Search among crystals of space group P-4m2 for a target elastic constant C12

This search looked among 9 crystals of space group P-4m2 for one with an elastic constant C12 of 79.64 GPa, within 8.00 GPa. Candidates were calculated one after another using MACE-MPA-0+D3(BJ) in MACE 0.3.16. The table below lists the mean nearest-neighbour distance of the candidates, taken from earlier calculations.

```json
[
  {"candidate": "GaAlSb2", "mean nearest-neighbour distance (Å)": 2.65},
  {"candidate": "AlBP2", "mean nearest-neighbour distance (Å)": 2.08},
  {"candidate": "AlTlSb2", "mean nearest-neighbour distance (Å)": 2.73},
  {"candidate": "GaAlAs2", "mean nearest-neighbour distance (Å)": 2.45},
  {"candidate": "KTiCuN2", "mean nearest-neighbour distance (Å)": 2.17},
  {"candidate": "GaAlP2", "mean nearest-neighbour distance (Å)": 2.36},
  {"candidate": "ZrHfO4", "mean nearest-neighbour distance (Å)": 2.07},
  {"candidate": "NaTiCuN2", "mean nearest-neighbour distance (Å)": 2.11},
  {"candidate": "NbGaO4", "mean nearest-neighbour distance (Å)": 1.94}
]
```

Among crystals of space group P-4m2, a larger mean nearest-neighbour distance mostly went with a lower elastic constant C12 in earlier results, and the search made use of this.

First, NbGaO4 was calculated, giving 248.46 GPa.

Being too high, this pointed to a crystal with a larger mean nearest-neighbour distance. The choice was GaAlAs2, with 2.45 Å, and it gave 38.11 GPa.

A straight line through the last two results put the target at a mean nearest-neighbour distance of about 2.35 Å. Of the crystals left, GaAlP2 came nearest (2.36 Å), and it gave 43.06 GPa.

Since the value was too low, KTiCuN2 was calculated next, as its mean nearest-neighbour distance of 2.17 Å was smaller. The result was 80.51 GPa.

This crystal met the target of 79.64 GPa and was therefore the one sought.